Finding the share of Si replaced by Al that gives Si4Ge3C (P-43m) its target density of states near the Fermi level

Task for Si4Ge3C (P-43m): tune the share of Si replaced by Al until the density of states near the Fermi level hits 0.174 states/eV per atom, within 0.008 states/eV per atom. All runs use PBEsol in VASP. The only settings we can calculate are 0, 6.25, 12.5 and 25 %.

First run at 0 %: 0.106 states/eV per atom. The first run uses a setting at the edge of the range and falls short. With settings left on one side only, the search moves to 6.25 %, which yields 0.176 states/eV per atom. The result falls within the tolerance, and the search ends. We interpolate between runs and find that exactly 0.174 states/eV per atom corresponds to about 6.07 %.